Search over thickness of a film with (11-20) faces for a given mean nearest-neighbour distance of MgZnSe2 (R3m)

For MgZnSe2 (R3m), we look for the thickness of a film with (11-20) faces at which the mean nearest-neighbour distance equals 2.4292 Å within a tolerance of 0.0008 Å. The answer is found by running PBEsol calculations in the unnamed code at several settings. Because runs are possible only at 6.1, 8.2, 10.2 and 12.2 Å, any setting outside this list lies beyond what the data set can address.

The search begins at 12.2 Å, where the result is 2.4449 Å. The search began at one end of the settings, where the result turned out too high. Only one direction was left open after that, and the following run, at 8.2 Å, gave 2.4316 Å.

That step moved toward the target without reaching it. Going further in the same direction, the run at 6.1 Å gives 2.4297 Å. The result falls within the tolerance around the target 2.4292 Å, which ended the search after three runs.